# Searching crystals that contain hafnium for a given volume per atom

Take 14 crystals that contain hafnium. We're looking for a volume per atom of 16.83 Å³, to within 0.80 Å³. We compute one candidate at a time, with PBE in VASP 6.6.1. First, the mean atomic mass. We already have it for all of them:

| candidate | structure | mean atomic mass (u) |
|---|---|---|
| HfB3N | Pm-3m | 44.99 |
| HfC | P6/mmm | 95.25 |
| Hf3RuGe | Pm-3m | 141.83 |
| HfAu2 | I4/mmm | 190.81 |
| HfPb2 | I4/mmm | 197.63 |
| Hf2C | P6_3/mmc | 123.00 |
| HfMoO4 | I4/mmm | 56.41 |
| HfIr3 | Cu3Au type | 188.79 |
| HfH6 | I4/mmm | 26.36 |
| HfMoTe5 | P4/mmm | 130.35 |
| Hf4N | Im-3m | 145.59 |
| HfN | Cm | 96.25 |
| BaHf | WC type | 157.91 |
| HfH | rock salt | 89.75 |

We look at earlier results for crystals that contain hafnium. Those with a higher mean atomic mass mostly show a larger volume per atom. So we choose with that in mind. For HfMoTe5, the volume per atom is 29.20 Å³. That's our starting point. The value is too high, so we move to a lower mean atomic mass. We take HfB3N (44.99 u) and get 9.44 Å³. From the last two points, a straight line gives a mean atomic mass of roughly 76.91 u. HfH is closest among the rest, at 89.75 u. We get 11.66 Å³. Too low. So next we want a higher mean atomic mass. That's Hf2C, at 123.00 u. It gives 16.71 Å³. This crystal fits. The search ends here.